For ZrO2 (Pca2_1), a surface energy of 1.41 J/m² is wanted, within 0.01 J/m². The thickness of a film with (100) faces that gives it is found from PBEsol calculations in the unnamed plane-wave code. No settings other than 5.3, 7.9, 10.5 and 13.1 Å can be used for the runs.

First, 5.3 Å is tried. It gives 1.28 J/m².

Too low a value was returned by the first run. That run had been made at an extreme setting. For this reason the remaining candidates all lie on one side, and 10.5 Å is taken next. The result is 1.41 J/m². The result is close enough to 1.41 J/m², and the search is complete.